What pressure gives MgGeO2 (C2/m) the wanted lattice parameter b

Aim of these runs: find the pressure at which the lattice parameter b of MgGeO2 (C2/m) comes to 4.076 Å within 0.008 Å. Method: rev-vdW-DF2, program: VASP. I can only run the calculations at 0, 5, 10 and 20 GPa.

Starting point: 0 GPa, giving 4.233 Å. Pressure usually shortens the lattice parameters. With the current value too high, that points me to 5 GPa, and the run there gives 4.186 Å. Taking the last two points as a straight line puts the target at roughly 16.7 GPa, so I go to 20 GPa, the nearest setting. It gives 4.075 Å. Close enough to 4.076 Å. I stop the search after three runs.

All runs described above are listed below in the order I made them.

| pressure (GPa) | b (Å) |
|---|---|
| 0 | 4.233 |
| 5 | 4.186 |
| 20 | 4.075 |